Calculations with SCAN+rVV10, run in VASP, are made one candidate at a time to find which of 9 crystals that contain iron reaches a Fermi velocity of 4.58 ×10⁵ m/s, within 0.10 ×10⁵ m/s.

Each candidate is listed here with its mean atomic mass, which needs no new calculation.

```
candidate  structure  mean atomic mass (u)
FeNiPd2         P2/m                    82
FeNi          P4/mmm                    57
FeO        rock salt                    36
FeNiPt2         P2/m                   126
FeCo2Ni         P2/m                    58
FeS        rock salt                    44
FePt          P4/mmm                   125
FeSe       rock salt                    67
AlFe3          Fm-3m                    49
```

Earlier results for crystals that contain iron show that those with a higher mean atomic mass mostly have a higher Fermi velocity. This guides the choice of candidates.

1. Calculating FeCo2Ni first gives a Fermi velocity of 3.59 ×10⁵ m/s.
2. Too low. A higher mean atomic mass should help, so FeNiPd2 (82 u) comes next and yields 4.51 ×10⁵ m/s.

This is the crystal that was sought, and no further candidates need to be checked.